Worked exercise: searching crystals of three elements for a given minimum direct gap

Calculations with HSE06 in the unnamed code, one candidate at a time, are used to find which of 12 crystals of three elements has a minimum direct gap of 1.704 eV, within 0.100 eV.

Before the search, we gather the volume per atom of each candidate from earlier calculations into a table.

| candidate | volume per atom (Å³) |
|---|---|
| ScAgO2 (R-3m) | 13.849 |
| SrMgO2 (P4/mmm) | 13.866 |
| Cd2SnO4 (Pbam) | 12.666 |
| Mg5Te4S (I-4m2) | 31.168 |
| SnPb3O4 (I4mm) | 21.026 |
| MgCdS2 (P-3m1) | 19.113 |
| Ga3In2P5 (R3m) | 22.480 |
| CuScO2 (R-3m) | 12.783 |
| Al5Sb3P2 (R3m) | 25.590 |
| Sr2TiO4 (I4/mmm) | 13.501 |
| HfPbO3 (R3m) | 14.440 |
| MgGeAs2 (I-42d) | 24.720 |

Earlier calculations on crystals of three elements show that the minimum direct gap mostly decreases as the volume per atom increases. This rule, which we apply only to crystals of three elements, guides the choice.

The first candidate is MgCdS2, and its minimum direct gap comes out as 2.501 eV. Since the value is too high, we look for a larger volume per atom. MgGeAs2, at 24.720 Å³, gives 1.497 eV. The linear estimate from the last two results is a volume per atom of about 23.564 Å³. We take Ga3In2P5, whose volume per atom of 22.480 Å³ is nearest, and obtain 1.635 eV. We have found the crystal we were looking for, which ends the search.